We search 11 crystals that contain calcium for a mean nearest-neighbour distance of 3.09 Å. The tolerance is 0.03 Å. Candidates are calculated one at a time with PBE in VASP. We already know the mean atomic mass of every candidate. It is listed below:

| candidate | structure | mean atomic mass (u) |
|---|---|---|
| CaZrRuPbO6 | F-43m | 53.6 |
| CaZn2Pd3 | P6/mmm | 81.7 |
| CaCuSeO | Cmcm | 49.6 |
| SrCa3Sc2Ru2O12 | R3 | 34.6 |
| SrCaDySbO6 | F-43m | 50.8 |
| CaMgAsI | Pmm2 | 66.6 |
| Ca4TaNbAl2O12 | I4/mmm | 34.0 |
| CaMnPb2 | I4/mmm | 127.4 |
| BaCaNb2O6 | P4mm | 45.9 |
| CaMg3O4 | Pm-3m | 22.1 |
| CaHfFe2O6 | R32 | 42.6 |

Among crystals that contain calcium, a higher mean atomic mass mostly goes with a larger mean nearest-neighbour distance. Earlier results show this. It guides which candidate to try next. Starting with CaMg3O4, we obtain 2.22 Å. We are below the target. We pick a crystal with a higher mean atomic mass. That is CaZn2Pd3, with 81.7 u, and it gives 2.69 Å. Too low. The next choice is CaMnPb2, whose mean atomic mass is higher, at 127.4 u. Its result is 3.09 Å. That crystal meets the target of 3.09 Å. The search ends after three runs.